Which strain along [100] under uniaxial stress gives Mg2SiGeN4 (Pc) a uniaxial stress of −1.94 GPa, within 0.40 GPa? Runs with PBEsol in VASP settle it. The available settings are -1.6, -0.8, +0.8 and +1.6 %, and no others.

At +1.6 %, the first result is 4.16 GPa.
So far the result is too high, and more stretching needs more tensile stress. The search therefore moves to −0.8 % and obtains −1.99 GPa.
The result is close enough to −1.94 GPa, and the search ends here.
By interpolation, the setting for exactly −1.94 GPa is about −0.780 %.